Aim: to find the biaxial strain in the (100) plane at which the strain normal to the plane of InCuBr4 (C2/m) reaches 1.3 %, within 0.2 %. Method: r2SCAN+D3(BJ) calculations in VASP 6.6.1. The available settings are limited to -2.4, -1.2, +1.2 and +2.4 %, and each run uses one of these.

First setting: +1.2 %. Result: -0.8 %.

At this stage the result is too low, and a crystal that is stretched in a plane usually gets thinner across it. Setting -2.4 % is therefore run next. It gives 1.6 %.

With the target lying between the results at -2.4 % and +1.2 %, a run at -1.2 % follows, returning 0.8 %.

At this point the search stops without success. The results for the adjacent settings -2.4 % and -1.2 % lie on either side of the target of 1.3 %, but neither is within the tolerance. Setting -2.4 % is the closer, with 1.6 %. Drawing a straight line between the two results gives about -1.9 % for the target.

The runs described above are listed below in the order in which they were carried out.

```
strain (%)  normal strain (%)
1.2                      -0.8
-2.4                      1.6
-1.2                      0.8
```